Target: a band gap of 4.202 eV, within 0.200 eV, among 8 crystals of space group Fddd. Candidates are computed one by one using r2SCAN in the unnamed plane-wave code. The mean atomic mass is already known for all candidates:

| candidate | mean atomic mass (u) |
|---|---|
| Ga2Ru | 80 |
| V | 51 |
| TiSi2 | 35 |
| LiAuO | 73 |
| SrN6 | 25 |
| NaH2N | 10 |
| Na2SO4 | 20 |
| VPdPt | 117 |

Earlier results for crystals of space group Fddd show that those with a higher mean atomic mass mostly have a smaller band gap, which guides the choice.

For LiAuO, the first candidate, the result is 0.935 eV.

Too low. Next is Na2SO4, with the lower mean atomic mass of 20 u, giving 5.938 eV.

The last two results, joined by a straight line, suggest a mean atomic mass of roughly 38 u. The remaining candidate nearest to it, TiSi2 at 35 u, yields 0.000 eV.

A straight line through the last two results puts the target at a mean atomic mass of about 24 u. Closest among those left is SrN6 (25 u), which gives 4.117 eV.

This lies close enough to the target of 4.202 eV, which makes this crystal the answer.